### Tuning the transverse strain of MgZnO2 (P-6m2) by strain along [1-100] under uniaxial stress

The question addressed here is what strain along [1-100] under uniaxial stress gives MgZnO2 (P-6m2) a transverse strain of 0.8 %, allowing a deviation of 0.1 %. It is answered by calculations with rigid-ion Morse in LAMMPS. Results can be obtained at -2, -1, +1 and +2 %, but not at intermediate or further settings.

The first run, at +2 %, gives -0.9 %.

The result up to this point is too low. Given that a crystal that is stretched in one direction usually shrinks across it, the setting +1 % is taken next, and it gives -0.4 %.

A straight line through the last two runs reaches the target at about -1.4 %. The nearest available setting, -1 %, gives 0.4 %.

According to a straight line through the last two values, the target should be met at roughly -2.0 %. The run at -2 %, the nearest setting available, gives 0.9 %.

The result is within the tolerance, so no further runs are needed. The search required four runs in total.